**Searching among crystals of space group P2/m for a chosen bulk modulus**

Which of these 12 crystals of space group P2/m has a bulk modulus of 34.91 GPa, within 0.90 GPa? To find out, we calculate the bulk modulus candidate by candidate, with PBE+D3(BJ) in the unnamed code.

Before starting, it helps to recall the volume per atom of the candidates, known from earlier calculations:

| candidate | volume per atom (Å³) |
|---|---|
| TaAsBr8 | 29.7 |
| HfTiSe2S2 | 21.2 |
| Bi4Te3S3 | 29.6 |
| Al2PBrCl2 | 26.3 |
| ZrPtSe2S2 | 21.3 |
| ZrSnSe4 | 25.2 |
| TiSnTe4 | 28.7 |
| PtSnSe2S2 | 21.6 |
| HfPtSe2S2 | 21.5 |
| In4Se3S3 | 24.1 |
| NbSbS4 | 21.4 |
| CaCdBr4 | 30.4 |

Among crystals of space group P2/m, a larger volume per atom has mostly gone together with a lower bulk modulus in earlier results. This helps us decide which candidate to try next.

We start the search with ZrPtSe2S2 and obtain 38.76 GPa. We are above the target, and a crystal with a larger volume per atom comes next: PtSnSe2S2, at 21.6 Å³. Its result is 42.86 GPa. For PtSnSe2S2, the value went the wrong way, contrary to the rule of thumb. The volume per atom evidently does not decide everything, and the search goes on. We are above the target, and a crystal with a larger volume per atom comes next: In4Se3S3, at 24.1 Å³. Its result is 36.56 GPa. A linear estimate gives a volume per atom of about 24.8 Å³. Among the remaining candidates, ZrSnSe4 comes closest at 25.2 Å³. It gives 35.34 GPa. Since this falls within the tolerance, this crystal is the answer, found after four runs.